At which thickness of a film with (10-10) faces does the mean nearest-neighbour distance of MgTe (NiAs type) reach 2.904 Å, within 0.001 Å? We answer this with PBEsol calculations in the unnamed plane-wave code. The choice is restricted to the settings 7.2, 10.9, 14.5 and 18.1 Å, since runs are possible at these values only.

The search begins at 14.5 Å, with a result of 2.915 Å. The value is above the target. One run alone cannot tell us the direction, so we try 18.1 Å next and obtain 2.921 Å. The result went in the wrong direction. A run at 10.9 Å, on the other side, gives 2.911 Å. That moved toward the target without reaching it, so the next run goes further, to 7.2 Å, and gives 2.904 Å. The result falls within the tolerance, which completes the search in four runs.